The question is which pressure gives TiWO5 (Pmn2_1) a minimum direct gap of 1.28 eV, to within 0.02 eV, and it is answered by PBEsol calculations in CP2K 2026.2. The calculations use crystal structures that had already been relaxed with another method, r2SCAN. Calculations are available only at 0, 5, 10 and 15 GPa, so the answer has to be chosen from among these settings.

At 0 GPa, the first run gives a value of 1.77 eV. We started at one end of the available settings, and the value there is too high. Only the settings on the opposite side can help, so the next run uses 10 GPa and yields 1.36 eV. The direction was right, but the step was too small. Going on to 15 GPa yields 1.29 eV. At 15 GPa we obtain 1.29 eV, close enough to 1.28 eV, so the search is complete after three runs.

In order of execution, the runs just described are summarised below.

```json
[
  {"pressure (GPa)": 0, "minimum direct gap (eV)": 1.77},
  {"pressure (GPa)": 10, "minimum direct gap (eV)": 1.36},
  {"pressure (GPa)": 15, "minimum direct gap (eV)": 1.29}
]
```